Volume per atom of GaNi4CuSe8 (F-43m) and the biaxial strain in the (110) plane required for a given value

The task is to find the biaxial strain in the (110) plane at which GaNi4CuSe8 (F-43m) has a volume per atom of 19.52 Å³, to within 0.03 Å³. The answer is sought through MACE-MPA-0 calculations in MACE 0.3.16. The available runs are limited to the settings -1.5, -0.75, 0, +0.75 and +1.5 %.

Starting at 0 %, one obtains 19.21 Å³. The last value was too low, and stretching a crystal usually gives it more volume. Accordingly, +0.75 % is tried next and yields 19.37 Å³. Drawing a straight line through the two latest results gives roughly +1.45 %. The run is made at +1.5 %, the nearest available, and returns 19.52 Å³. The result meets the target within the tolerance, and the search stops here, after three runs.